Calculations with PBEsol, carried out in VASP 6.6.1, are used to find the biaxial strain in the (111) plane that brings the maximum zone-centre phonon frequency without LO shift of Mg3ZnTe4 (P-43m) to 267.28 cm⁻¹, within 0.70 cm⁻¹. Of all possible settings, only 0, +1.5, +3 and +4.5 % are covered by calculations.

The search begins at +4.5 %, with a result of 257.46 cm⁻¹. Too low a value at the very first setting, which lies at one end of the range, leaves settings on one side only. Of these, +3 % is tried next and gives 261.87 cm⁻¹. A straight line through the last two runs reaches the target at about +1.2 %. The nearest available setting is +1.5 %, which gives 267.06 cm⁻¹. With that, the result lies within the tolerance, and the search stops after three runs.